# Crystals of three elements: screening by net spin moment per atom

Which of 12 crystals of three elements has a net spin moment per atom of 0.58 μB, within 0.05 μB? To answer this, the net spin moment per atom is computed for each candidate in turn, with rSCAN in VASP. The structures used here had been relaxed previously with a separate method, PBEsol.

Earlier calculations give the following values of density of states near the Fermi level for the candidates.

| candidate | DOS within 0.2 eV of the Fermi level (states/eV per atom) |
|---|---|
| PrCdHg2 (Heusler) | 1.970 |
| BaRuO3 (cubic perovskite) | 0.247 |
| CrAgTe2 (P-3m1) | 0.266 |
| SrRuO3 (cubic perovskite) | 0.227 |
| Mn2PdPt (F-43m) | 0.682 |
| HfCo2Sn (Heusler) | 0.181 |
| VPtSi (P6_3/mmc) | 0.594 |
| FeCoPt (C2/m) | 0.771 |
| TiCo2Sn (Heusler) | 0.221 |
| Co4NiRu3 (Amm2) | 0.860 |
| TaCrC2 (R-3m) | 0.355 |
| ZrCo2Sn (Heusler) | 0.195 |

For crystals of three elements, a higher density of states near the Fermi level has in earlier results usually been accompanied by a larger net spin moment per atom. The next candidate was selected accordingly. The first candidate is Co4NiRu3, with a calculated net spin moment per atom of 0.93 μB. The value exceeds the target. The next candidate therefore has a lower density of states near the Fermi level: VPtSi, at 0.594 states/eV per atom, which gives 0.78 μB. By a straight line through the last two points, the target corresponds to a density of states near the Fermi level of about 0.239 states/eV per atom. BaRuO3, with 0.247 states/eV per atom, is the closest of the remaining crystals and gives 0.46 μB. From the last two results, a linear estimate gives a density of states near the Fermi level of roughly 0.377 states/eV per atom. The nearest remaining candidate, TaCrC2, has 0.355 states/eV per atom and gives 0.55 μB. As the result lies within the tolerance, the search ended with this crystal.